Determination of the biaxial strain in the (001) plane that sets the volume per atom of TiO2 (rutile)

Target: a volume per atom of 10.29 Å³ for TiO2 (rutile), within 0.02 Å³. Parameter: biaxial strain in the (001) plane. Method: r2SCAN in the unnamed code. Permitted settings for the runs: -1.5, -0.75, 0, +0.75 and +1.5 %.

A first calculation at 0 % yields 10.40 Å³. Given that the present value is too high and that stretching a crystal usually gives it more volume, the appropriate next setting is -1.5 %. It gives 10.20 Å³. A linear estimate from the last two points puts the target near -0.83 %. The run at -0.75 %, the closest available setting, gives 10.30 Å³. This is within the tolerance, and the search ends.